The question here is the pressure at which Si (P6_3/mmc) attains a band gap of 0.36 eV, within 0.01 eV, and it is answered by calculations with revPBE in Elk 10.4.9. All structures had first been relaxed with PBEsol. Runs could be performed at 0, 2, 4 and 8 GPa and at no other settings.

To begin with, a run at 0 GPa gives 0.46 eV. With the first run placed at the extreme end of the range and its result too high, the search could only move in one direction. 4 GPa was therefore tried next, giving 0.36 eV. The result falls within the tolerance, which concluded the search.